LaScO3 (Pnma): setting the volume per atom by strain along [001] under uniaxial stress

For LaScO3 (Pnma), we search for the strain along [001] under uniaxial stress that gives a volume per atom of 13.20 Å³, with a tolerance of 0.01 Å³. The calculations use PBEsol in the unnamed code. The settings we are able to run are -1.5, 0, +1.5 and +3 %, and no others.

At 0 %, our first calculation gives 13.06 Å³. A value that is too low has to be corrected, and because stretching a crystal usually gives it more volume, the correction means going to +1.5 %. That run gives 13.13 Å³. A linear estimate from the last two runs points to about +3.0 %. We take +3 %, the closest available setting, and get 13.20 Å³. This is within the tolerance of the target, so the search stops here.